The question is which of 11 crystals of two elements has a cohesive energy of 3.097 eV/atom, within 0.050 eV/atom. The cohesive energy is calculated with RPA@HF in VASP, one candidate at a time. The crystal structures used in these calculations had previously been relaxed with r2SCAN.

The following table lists the candidates with their previously known mean atomic masses.

```
candidate,structure,mean atomic mass (u)
GaN,zinc blende,41.87
GaP,wurtzite,50.35
Ga2Se3,Imm2,75.27
GaN,wurtzite,41.87
BaAs,P-6m2,106.13
AlSb,wurtzite,74.37
Ag3P,R-3m,88.65
GaAs,wurtzite,72.32
SrC2,C2/m,37.21
CaSe,zinc blende,59.52
BAs,wurtzite,42.87
```

The choice was guided by earlier results for crystals of two elements, in which a higher mean atomic mass usually accompanied a lower cohesive energy. The first candidate is GaN (zinc blende), whose cohesive energy comes out as 4.110 eV/atom. The value being too high, the search turns to AlSb, which has a higher mean atomic mass (74.37 u). Its calculated value is 3.102 eV/atom. This crystal is therefore the one that was sought, and the search ended there.